To find a crystal among 9 crystals of four elements with a longitudinal speed of sound of 7.137 km/s, within 0.100 km/s, the candidates were calculated one by one with PET-MAD-S 1.6+D3(BJ), using UPET. Before the search, the volume per atom of every candidate was available from earlier work, and these values were tabulated as follows.

| candidate | volume per atom (Å³) |
|---|---|
| ZnCd3Te3S (R3m) | 30.239 |
| ZrHf3Si4S4 (I4mm) | 16.431 |
| LiWAsO6 (Imma) | 13.139 |
| Lu2ScInN4 (I-4m2) | 12.431 |
| ZnCdGeS4 (Imma) | 19.873 |
| Y2Sc2InN5 (C2/m) | 12.828 |
| Sc3Al2InN6 (Cm) | 10.491 |
| GaCd2CuS4 (I-42m) | 21.459 |
| AlGaAg2S4 (I-4) | 21.015 |

For crystals of four elements, a larger volume per atom had mostly coincided with a lower longitudinal speed of sound in earlier results, so candidates were selected with this in mind.

The first candidate was ZrHf3Si4S4, whose longitudinal speed of sound came out as 5.947 km/s. The result was too low. A candidate with a smaller volume per atom was therefore chosen, Y2Sc2InN5 at 12.828 Å³, and it gave 7.466 km/s. A straight line through the last two results placed the target at a volume per atom of about 13.608 Å³. Of the remaining candidates, LiWAsO6 came nearest, with 13.139 Å³, and gave 7.318 km/s. The closest value obtained was 7.318 km/s, for LiWAsO6. The results up to that point, read together with the rule used to choose candidates, indicated that the wanted crystal would have a volume per atom between 13.139 Å³ and 16.431 Å³. Because no remaining candidate had a volume per atom within that range, the search was concluded after three runs without a match.